A screen of crystals that contain aluminium for a target minimum direct gap

The search covers 10 crystals that contain aluminium. Its aim is a minimum direct gap of 6.715 eV, within 0.200 eV. Each step is one calculation with G0W0@PBE in VASP 6.6.1. Before these calculations, all structures were relaxed with PBE. Already known for all candidates is the mean atomic mass. It appears in the table.

```
candidate,structure,mean atomic mass (u)
AlCl3,R-3c,33.3
Al3SbAsP,Cm,51.4
Sr2TaAlO6,Fm-3m,47.9
AlB3P4,P-43m,22.9
ScAl2InN4,Pm,33.7
KAlF4,I-4m2,23.7
AlGaSbP,P3m1,62.4
YSc2AlO6,R3,30.2
YAlIn2N4,P3m1,50.2
AlGa2InO6,P-3m1,37.7
```

Earlier results for crystals that contain aluminium show a trend. Those with a higher mean atomic mass mostly have a smaller minimum direct gap. This guides the choice of candidate. The search starts with AlGa2InO6. The result is 3.580 eV. The target is higher. Hence KAlF4 is tried, whose mean atomic mass is lower at 23.7 u. Its value is 10.731 eV. The linear estimate from the last two results is a mean atomic mass of roughly 31.6 u. YSc2AlO6, with 30.2 u, is the closest of those left, and its result is 6.666 eV. This result meets the target of 6.715 eV. The search ends with this crystal.